In this example we search among 9 crystals of space group Pm-3m that contain carbon. The goal is a formation energy of 0.53 eV/atom, within 0.06 eV/atom. We run PBEsol calculations in CP2K, one candidate after another. Here are the candidates with their mean atomic mass. These values are known in advance.

```
candidate	mean atomic mass (u)
YAg3C	84.9
AlFe3C	41.3
HfAg3C	102.8
Zr3TaC4	62.8
GaFe3C	49.9
Zr3VC4	46.6
TiTa3C4	79.8
Ti3TaC4	46.6
ScAg3C	76.1
```

Earlier results for crystals of space group Pm-3m that contain carbon show a trend. Those with a higher mean atomic mass mostly have a higher formation energy. We use this to guide our choice.

Our first choice is GaFe3C. For it we obtain -0.07 eV/atom.

This result is too low. So we pick a crystal with a higher mean atomic mass. We choose Zr3TaC4, whose mean atomic mass is 62.8 u. It gives -0.91 eV/atom.

Here the rule of thumb fails. Zr3TaC4 moved us away from the target. The mean atomic mass does not explain everything. We continue. The next candidate, HfAg3C, was chosen for its higher mean atomic mass of 102.8 u, because the previous value was too low. It gave 0.89 eV/atom.

The value lies above the target. The next candidate should have a lower mean atomic mass. YAg3C has 84.9 u, and it gives 0.53 eV/atom.

So this crystal matches the target of 0.53 eV/atom. We can stop the search now.